This search looks among 11 crystals of space group P-6m2 for a mean nearest-neighbour distance of 1.968 Å, within 0.030 Å, calculating one candidate at a time with r2SCAN in the unnamed plane-wave code. Known values of mean atomic mass for all candidates are as follows.

| candidate | mean atomic mass (u) |
|---|---|
| K2ZnCdBi2 | 112.3 |
| Sr4Al3GaGe4 | 66.0 |
| W2P3 | 92.1 |
| GaAlN2 | 31.2 |
| NiRu5 | 94.0 |
| MgCo6Si5Ge | 45.5 |
| Sc2InCuO4 | 41.5 |
| CsRbNi2Cl6 | 54.8 |
| NiRu3 | 90.5 |
| Mo2P3 | 57.0 |
| Lu2GaInO6 | 63.0 |

For crystals of space group P-6m2, earlier results indicate that the mean nearest-neighbour distance is mostly larger where the mean atomic mass is higher, which informs the choice of candidate.

Starting with CsRbNi2Cl6, the mean nearest-neighbour distance comes out as 2.638 Å.

Too high. Next comes GaAlN2, whose mean atomic mass is lower at 31.2 u, and it gives 1.906 Å.

The last two results, joined by a straight line, suggest a mean atomic mass near 33.2 u. Next is Sc2InCuO4 (41.5 u), the closest remaining, with 2.021 Å.

Across three runs, the search did not find the wanted crystal. Going by the results and the guiding rule, its mean atomic mass ought to be between 31.2 u and 41.5 u. None of the untried candidates is in that range. The closest result came from Sc2InCuO4, at 2.021 Å.